This search looked for a crystal among 11 crystals that contain copper with a formation energy of -1.14 eV/atom, within 0.07 eV/atom. The formation energy was computed one candidate at a time, with PBE+U in VASP 6.6.1.

The table below gives the mean atomic mass of every candidate, which was known before the search.

```
candidate           mean atomic mass (u)
RbMnCuF6 (P-1)                        35
Co2Cu3Ag8O10 (Cm)                     58
GdCuPt6O8 (Pm-3)                      95
Rb2MnCu3F10 (P-1)                     38
VCdCu5O6 (Cc)                         44
V2MnCu6F18 (P-3m1)                    33
MnCuP2O8 (P2_1/m)                     26
CrCoCuF6 (P4_2nm)                     32
Fe3CuO2F6 (P2_1/c)                    31
Gd5In3Cu2 (Cmcm)                     126
CrCu3F6 (I4/mmm)                      36
```

Earlier results for crystals that contain copper showed that those with a higher mean atomic mass mostly had a higher formation energy, and this was used to guide the choice of candidates.

1. The first calculation was for CrCu3F6, and the result was -1.68 eV/atom.
2. The value was too low. The next candidate therefore had a higher mean atomic mass: Co2Cu3Ag8O10, with 58 u, which gave -0.61 eV/atom.
3. From a straight line through the last two results, the target corresponded to a mean atomic mass of about 47 u. Among the candidates left, VCdCu5O6 was nearest at 44 u. Its result was -1.15 eV/atom.

The result was within the tolerance, so this crystal was the one looked for.